Calculations at the r2SCAN level in the unnamed code are used here to find, one by one, which of 13 crystals that contain zinc has a band gap of 2.269 eV, within 0.090 eV.

From earlier calculations, formation energy is already known for each candidate:

| candidate | structure | formation energy (eV/atom) |
|---|---|---|
| LaMg2Zn2 | I4/mmm | -0.2589 |
| Ba2ZnMoO6 | Fm-3m | -2.5923 |
| Zn5CdSe2S4 | P3m1 | -0.9019 |
| ZnNiSn8 | C222 | 0.0879 |
| ZnHg3Se4 | Cm | -0.3807 |
| Zn2CdTe3 | P6_3mc | -0.5402 |
| ZnN | zinc blende | 0.5271 |
| ZnHg3Te4 | P-43m | -0.2812 |
| Mg3Zn3Se2S4 | P3m1 | -1.2702 |
| ZnCd4Te4Se | I-4m2 | -0.5912 |
| MgZn2WO6 | I4/m | -1.9209 |
| CaZnNiP2 | I-4m2 | -0.6738 |
| ZnHgSeS | Pmm2 | -0.5568 |

Guiding the choice is a rule from earlier results for crystals that contain zinc: as formation energy rises, band gap mostly falls.

The first candidate is ZnHgSeS, with a band gap of 0.510 eV. Since the result is too low, Ba2ZnMoO6 is chosen next for its lower formation energy of -2.5923 eV/atom, and it gives 2.578 eV. From the last two results, a straight line points to a formation energy of about -2.2882 eV/atom. Closest to that is MgZn2WO6, with -1.9209 eV/atom, which gives 2.211 eV. Being within the tolerance, this crystal concludes the search.